### Exercise: the share of Y replaced by Lu that gives YB2 (P6/mmm) a chosen Debye temperature

The Debye temperature of YB2 (P6/mmm) is to reach 728.1 K, within 8.0 K, by a suitable choice of share of Y replaced by Lu. Calculations with PBEsol in VASP find it. Runs are possible only at 0, 33.3, 66.7 and 100 %.

Run 1, at 66.7 %, gives 670.0 K. This is too low, and one run cannot show which way to go, so a second run is made at 100 %. It gives 631.6 K.

Wrong direction. Going to 33.3 %, on the other side, gives 722.6 K. Close enough to 728.1 K, within the tolerance. Done.